**Finding the biaxial strain in the (0001) plane that gives Bi2Te3 (R-3m) the wanted band gap**

The question here is at which biaxial strain in the (0001) plane the band gap of Bi2Te3 (R-3m) reaches 0.197 eV, within 0.004 eV. I answer it with calculations using PBE+D3(BJ) in VASP 6.6.1. The calculations can be set up at -0.5, 0, +0.5 and +1 %, and at no other settings.

I start at −0.5 %, which gives 0.283 eV. The value from the first run, taken at an end of the range, was too high. The settings left to try all lie on the same side of it. Of these, 0 % is next, with a result of 0.255 eV. A linear estimate from the last two points puts the target near +1.04 %. I run at +1 %, the closest setting, and get 0.199 eV. With this result inside the tolerance, the search is complete after three runs.